The search described below seeks the strain along [100] under uniaxial stress at which TaNb3P4 (C2) has a transverse strain of 0.251 %, within 0.050 %, with every run done with PBEsol in VASP 6.6.1. Runs are available at -2, -1, +1 and +2 % and at no other settings, which means the setting in question can only be one of these.

At +2 %, the first value obtained is -0.451 %. It is known that a crystal that is stretched in one direction usually shrinks across it. With the current value too low, this pointed the search toward -1 %, and the run there gave 0.272 %.

That is close enough to 0.251 % to fall within the tolerance, and no further runs were needed. Between the runs, a value of exactly 0.251 % would correspond to about -0.91 %.